The question is at which shear strain between [100] and [001] the minimum direct gap of ZnGeP2 (I-42d) reaches 1.243 eV, within 0.006 eV. I approached it with PBEsol calculations in the unnamed code. Runs are possible at 0, +1.12, +2.25 and +3.38 % and at no other settings.

At +2.25 %, the calculation gives 1.178 eV. Too low, but with only one run the direction is unknown. A run at +3.38 % gave 1.131 eV.

Linearly, the target would be reached at about +0.7 %. The nearest setting available is +1.12 %, and it yields 1.220 eV. Going further in the same direction, at 0 %, the result was 1.243 eV. This agrees with 1.243 eV within the tolerance, so no further runs are needed.